# Finding the biaxial strain in the plane normal to [001] that gives BN (zinc blende) a desired pressure

The question here is at which biaxial strain in the plane normal to [001] the pressure of BN (zinc blende) reaches 14.75 GPa, within 0.70 GPa. Calculations with PBE in the unnamed code are used to answer it. Calculations are available only at the following settings: -3, -2.5, -2, -1.5, -1, -0.5, +0.5, +1, +1.5, +2 and +3 %.

At -2.5 %, the first run gives 15.97 GPa. With the result too high, we can rely on a simple physical fact: stretching a crystal lowers the pressure in it. The setting that this suggests next is +0.5 %, and it gives -2.86 GPa. The target lies between the results at -2.5 % and +0.5 %, so we try -1 %, which lies between them. It gives 6.04 GPa. The runs at -2.5 % and -1 % fall on either side of the target. A run at -1.5 %, between the two, gives 9.23 GPa. With the target enclosed by the results at -2.5 % and -1.5 %, we choose -2 % between them and obtain 12.54 GPa. The two neighbouring settings -2.5 % and -2 % bracket the target of 14.75 GPa, and neither comes within the tolerance. The nearer result belongs to -2.5 % and equals 15.97 GPa. Drawing a straight line between the two results suggests that the target would be reached at about -2.32 %.